## Searching crystals of space group P4mm for a given density

Which of 11 crystals of space group P4mm has a density of 5.69 g/cm³, within 0.10 g/cm³? To answer this, the candidates are calculated one at a time with PBE in the unnamed code. The table below lists the mean atomic mass of each candidate. These values are already known.

```
candidate  mean atomic mass (u)
GeSn3O4                    61.6
IrRuSi3                    75.5
Al3RuGe2                   54.5
Al2As                      43.0
CdSnO2                     65.8
HfH5                       30.6
CsPbCl3                    89.3
Hf2TaN3                    96.7
V2SiS3                     37.7
NaAl2O3                    20.8
MgPtS3                     63.1
```

The choice is guided by earlier results. For crystals of space group P4mm, those with a higher mean atomic mass mostly show a higher density. The search begins with NaAl2O3, which gives 2.22 g/cm³. This lies below the target. A crystal with a higher mean atomic mass is tried next: Al3RuGe2, at 54.5 u. The result is 5.38 g/cm³. A straight line through the last two results puts the target at a mean atomic mass of about 57.8 u. Of the candidates left, GeSn3O4 comes nearest, at 61.6 u. It gives 5.69 g/cm³. This is the crystal that was looked for. The search ends here.